**Setting the shear strain between [001] and [100] to obtain a target mean nearest-neighbour distance for InTe (I4/mcm)**

In this exercise we ask at which shear strain between [001] and [100] the mean nearest-neighbour distance of InTe (I4/mcm) reaches 3.0195 Å, within 0.0030 Å. We answer the question with SevenNet-0 calculations in SevenNet 0.13.0. The set of possible settings is fixed: runs can be made at 0, +2.25, +4.5 and +6.75 %, but not at any other value.

The first calculation, at 0 %, yields 3.0577 Å.

Since the first run already sat at an end of the range and came out too high, the search can only move the other way. +2.25 % gives 3.0204 Å. This result is within the tolerance, which completes the search.